We want the pressure at which AlCuAg2 (P4/mmm) has a minimum optical phonon frequency of 104 cm⁻¹, to within 1 cm⁻¹. The runs use PBEsol in VASP 6.6.1. The available settings are 0, 4, 8 and 16 GPa. There are no runs at any other setting.

First run, at 16 GPa: 121 cm⁻¹. We started at one end of the settings and landed too high. So the search continues on the only side left, with 8 GPa, giving 111 cm⁻¹.

On a straight line through the last two results, the target sits at about 2.4 GPa. At 4 GPa, the nearest setting, we get 104 cm⁻¹. That is within the tolerance, so the search stops here.

Here are all the runs from above, in the order they were done.

```json
[
  {"pressure (GPa)": 16, "min. optical phonon at Γ (cm⁻¹)": 121},
  {"pressure (GPa)": 8, "min. optical phonon at Γ (cm⁻¹)": 111},
  {"pressure (GPa)": 4, "min. optical phonon at Γ (cm⁻¹)": 104}
]
```